**Finding the biaxial strain in the (100) plane that sets the band gap of SnSe (Pnma)**

This search looks for the biaxial strain in the (100) plane at which SnSe (Pnma) has a band gap of 0.709 eV, within 0.010 eV. Each run uses rev-vdW-DF2 in VASP. Runs are available only at -1.2, 0, +1.2 and +2.4 %.

The search starts at +1.2 %. The result is 0.625 eV.

This lies below the target. A single run cannot show the trend, so the next run is at +2.4 %. The result is 0.702 eV. The target is met at +2.4 %, with 0.702 eV.